Selecting from films that contain sulfur by electron affinity

The question is which of 15 films that contain sulfur has an electron affinity of 4.072 eV within 0.090 eV. To answer it, we calculate the electron affinity with PBE in VASP, taking the candidates one by one. Each candidate's band gap is already available from earlier calculations, and the table below sets these values out.

| candidate | crystal structure | film | band gap (eV) |
|---|---|---|---|
| Zn3TeSeS(010) | Cm | 6.1 Å | 2.0 |
| Na2S(110) | antifluorite | 11.6 Å | 2.1 |
| Cd2SeS(100) | Pmn2_1 | 4.3 Å | 2.0 |
| Cd4HgS5(100) | I-4m2 | 8.4 Å | 1.4 |
| Mg2SeS(11-20) | P3m1 | 10.3 Å | 2.9 |
| Zn3Cd2Te2S3(11-20) | R3m | 8.4 Å | 1.5 |
| ZnHgTeS(11-20) | R3m | 4.3 Å | 1.6 |
| Zn4CdTeS4(11-20) | R3m | 8.0 Å | 1.7 |
| Pb3Te2S(10-10) | P-3m1 | 7.8 Å | 0.6 |
| ZnCdSeS(11-20) | R3m | 8.2 Å | 1.7 |
| LaSO(110) | Cmce | 10.9 Å | 1.8 |
| Pb2SeS(110) | P4/mmm | 6.1 Å | 1.5 |
| NaSbSeS(11-20) | R3m | 8.1 Å | 1.5 |
| Ge3SO5(001) | – | 11 Å, S at the surface | 1.5 |
| BeCd2Se2S(010) | Imm2 | 18.4 Å | 1.2 |

Earlier results for films that contain sulfur show that those with a larger band gap mostly have a smaller electron affinity, and this guides our choice among the candidates.

The first candidate is Pb2SeS(110), and the calculation gives an electron affinity of 2.977 eV. As the last result is too low, we pick Pb3Te2S(10-10), whose band gap of 0.6 eV is smaller, and find 4.067 eV. The result lies close enough to the target of 4.072 eV, and this crystal is therefore the one sought.